We want the biaxial strain in the (001) plane at which Ge5SnN8 (Pm) has a volume per atom of 12.591 Å³, to within 0.030 Å³. The runs use PET-MAD-S 1.6 in UPET 0.3.1. The available settings are -3.6, -2.4, -1.2 and 0 %. There are no runs at any other setting.

The first run is at 0 % and gives 13.009 Å³. The value so far is too high. Since stretching a crystal usually gives it more volume, the next setting to try is -1.2 %, on the side that this points to. It gives 12.811 Å³. A linear estimate from the last two runs gives about -2.5 %. The closest available setting is -2.4 %, and it gives 12.606 Å³. That is within the tolerance, so the search stops here.